### Ga2S3 (Cc): the pressure required for a given volume per atom

It was to be found at which pressure the volume per atom of Ga2S3 (Cc) comes to 19.01 Å³, within 0.10 Å³. For this, calculations were run with PET-MAD-S 1.6 in UPET 0.3.1. Runs can only be carried out at the following settings: 0, 2, 4 and 8 GPa.

The first run, at 2 GPa, gave 20.89 Å³. The run so far gave a value that is too high, and pressure lowers the volume per atom. This points towards 8 GPa, which was run next and gave 18.98 Å³. The target is met at 8 GPa, where 18.98 Å³ was obtained. Two runs were needed in all.